For K4ZnAs2 (R-3m), we look for the biaxial strain in the (0001) plane that gives a density of 2.434 g/cm³, to within 0.006 g/cm³. Each run is a PBEsol calculation in VASP. Only the settings -1, 0, +1 and +2 % are open to calculation, and no values in between can be tried.

The search opens with a run at 0 %, which gives 2.474 g/cm³. So far the value is too high. Physics gives a clear hint here: stretching a crystal usually lowers its density. Following that hint, we move to +1 % and obtain 2.433 g/cm³. This result lies within the tolerance, which completes the search. An exact value of 2.434 g/cm³ would lie, by interpolation, at about +0.98 %.